SnSiO4 (Cmmm): matching a target minimum direct gap by varying the biaxial strain in the (010) plane

The task was to set the biaxial strain in the (010) plane so that SnSiO4 (Cmmm) had a minimum direct gap of 1.813 eV, within 0.020 eV. Calculations with PBEsol in FLEUR answered it. The answer had to come from runs at 0, +0.5, +1 and +1.5 %. Those were the only settings allowed.

First we tried 0 %. That gave 2.076 eV. The first run sat at the edge of the available settings, and its value came out too high. That left one side to search. +1 % came next and gave 1.822 eV. The target was 1.813 eV, and this result fell within the tolerance. The search ended.